Locating a target density within crystals of three elements

Objective: identify which of 16 crystals of three elements has a density of 8.853 g/cm³, within 0.300 g/cm³. The density is calculated for one candidate at a time with LDA in GPAW. Known values of mean atomic mass for all candidates:

| candidate | structure | mean atomic mass (u) |
|---|---|---|
| Al3Ni2Rh | P-3m1 | 50 |
| Ga4As3P | P3m1 | 67 |
| LuPtSb | half-Heusler | 164 |
| LiInTe2 | I-42d | 94 |
| MgZnSe2 | Pmc2_1 | 62 |
| Ga4AsP3 | P-43m | 56 |
| Ga2PN | P-4m2 | 46 |
| Ti4H3F5 | P-43m | 24 |
| TaMoC2 | P-6m2 | 75 |
| HfSiO | P4/nmm | 74 |
| ScNi2Si2 | I4/mmm | 44 |
| Cu2NF | P-4m2 | 40 |
| ScAuGe | half-Heusler | 105 |
| TaMoN2 | P-6m2 | 76 |
| Li2GaIr | F-43m | 69 |
| HfNiSn | half-Heusler | 119 |

In earlier results for crystals of three elements, crystals with a higher mean atomic mass mostly also had a higher density, and this is used to direct the search.

Candidate 1: Ga4As3P. Calculated density: 5.108 g/cm³.

To raise the result, ScAuGe is chosen, whose mean atomic mass is higher (105 u). Its value is 9.022 g/cm³.

The result agrees with the target of 8.853 g/cm³ within the tolerance. This crystal is therefore the one sought, found after two runs.